The aim here is to find the pressure that gives HgSe (zinc blende) a density of 8.04 g/cm³, within 0.04 g/cm³. All runs use PBEsol, in the unnamed code. Values can be obtained at -2, -1, 0 and 3 GPa, but not in between.

The first setting is 3 GPa. It gives 8.47 g/cm³. The result so far is too high. Since pressure raises the density, the next setting is −1 GPa. It gives 7.88 g/cm³. A linear estimate from the last two runs puts the target near 0.1 GPa. The closest available setting is 0 GPa, which gives 8.05 g/cm³. The result is close enough to the target. The search took three runs.